Workflow record: density of AlGa4Sb3AsP (Cm) controlled by strain along [001] under uniaxial stress

The question was which strain along [001] under uniaxial stress gave AlGa4Sb3AsP (Cm) a density of 4.88 g/cm³, within 0.01 g/cm³. It was answered with calculations using PBE in the unnamed code. Runs were possible only at the following settings: -3, -1.5, 0, +1.5 and +3 %.

The first run, at 0 %, gave 4.84 g/cm³.
Because stretching a crystal usually lowers its density, a result that was too low indicated which side to search next. The workflow ran -1.5 % and obtained 4.89 g/cm³.
With the result within the tolerance around the target of 4.88 g/cm³, the search was complete after two runs.